**Matching a target formation energy within crystals of space group P4/mmm that contain sulfur**

Among 16 crystals of space group P4/mmm that contain sulfur, we look for a formation energy of -0.5549 eV/atom, within 0.0400 eV/atom, by computing one candidate at a time with r2SCAN in VASP.

The candidates and their known mean atomic mass are as follows.

```json
[
  {"candidate": "Sn2SeS", "mean atomic mass (u)": 87},
  {"candidate": "Pt2SeS", "mean atomic mass (u)": 125},
  {"candidate": "Mg3Ag2P2S", "mean atomic mass (u)": 48},
  {"candidate": "CuPbS2", "mean atomic mass (u)": 84},
  {"candidate": "BaTi2PbS6", "mean atomic mass (u)": 63},
  {"candidate": "ScP2S4Cl", "mean atomic mass (u)": 34},
  {"candidate": "Na4OsSN2", "mean atomic mass (u)": 43},
  {"candidate": "Na2Mg3P2S", "mean atomic mass (u)": 27},
  {"candidate": "Ge2TeS", "mean atomic mass (u)": 76},
  {"candidate": "Sn2TeS", "mean atomic mass (u)": 99},
  {"candidate": "Pb2TeS", "mean atomic mass (u)": 144},
  {"candidate": "Mg3Cu2P2S", "mean atomic mass (u)": 37},
  {"candidate": "NaBiS2", "mean atomic mass (u)": 74},
  {"candidate": "MgZnSeS", "mean atomic mass (u)": 50},
  {"candidate": "GePb3S4", "mean atomic mass (u)": 103},
  {"candidate": "ZnHgSeS", "mean atomic mass (u)": 94}
]
```

In earlier results for crystals of space group P4/mmm that contain sulfur, crystals with a higher mean atomic mass mostly show a higher formation energy. The search relies on this trend.

GePb3S4 comes first, with a calculated formation energy of -0.5139 eV/atom.

This is too high, so we turn to a crystal with a lower mean atomic mass: Sn2TeS, with a mean atomic mass of 99 u, gives -0.2359 eV/atom.

Against expectation, the result for Sn2TeS is further from the target, so the mean atomic mass gives only partial guidance. We keep searching. To bring the value down, we move to Ge2TeS, which has a lower mean atomic mass (76 u). Its result is 0.0274 eV/atom.

The result for Ge2TeS moves away from the target, against the rule of thumb, so the mean atomic mass is not all that counts. We continue the search. Since the result is too high, the next candidate has a lower mean atomic mass. ScP2S4Cl (34 u) gives -0.5234 eV/atom.

This crystal is therefore the one we look for, and the search ends.